# Biaxial strain in the (10-10) plane needed for a given band gap in LiTaO3 (R3c)

Search over biaxial strain in the (10-10) plane for LiTaO3 (R3c). Target band gap: 3.634 eV ± 0.002 eV. Method PBEsol, program GPAW. All structures were relaxed with r2SCAN before these calculations. The grid of settings is fixed at -1.6, -0.8, 0, +0.8 and +1.6 %, so every run has to use one of these.

The first calculation, at 0 %, returns 3.627 eV. Result too low, direction unknown. At +0.8 %: 3.566 eV. The result moved away from the target, so -0.8 %, on the other side, is next: 3.629 eV. The last step helped but fell short. Going on to -1.6 % gives 3.635 eV. Done: 3.635 eV at -1.6 %. Four runs in all. Interpolated setting for exactly 3.634 eV: about -1.467 %.